# Mean nearest-neighbour distance of SiO2 (P4_2/mnm) as a function of strain along [001] under uniaxial stress

This entry determines the strain along [001] under uniaxial stress at which SiO2 (P4_2/mnm) attains a mean nearest-neighbour distance of 1.770 Å, within a tolerance of 0.001 Å. The calculations use MACE-MPA-0 and were run in MACE. Only the settings -1, 0, +1 and +2 % are accessible to calculation.

At 0 %, the starting point, the result is 1.779 Å. The value obtained so far is too high. Since stretching a crystal usually moves its atoms apart, the next run is made at -1 %, which gives 1.770 Å. The deviation from the target is within the tolerance, and the search ends here.